To find where the density of Bi (R-3m) comes to 9.98 g/cm³, within 0.01 g/cm³, we vary the biaxial strain in the (0001) plane and calculate each setting with PBEsol in GPAW. Only the settings -0.75, 0, +0.75 and +1.5 % are available for calculation.

At 0 %, the calculation returns 10.10 g/cm³. The current value is too high. It is known that stretching a crystal usually lowers its density, so the search shifts to +1.5 % and finds 9.98 g/cm³. That meets the target of 9.98 g/cm³ within the tolerance, so no further runs are needed.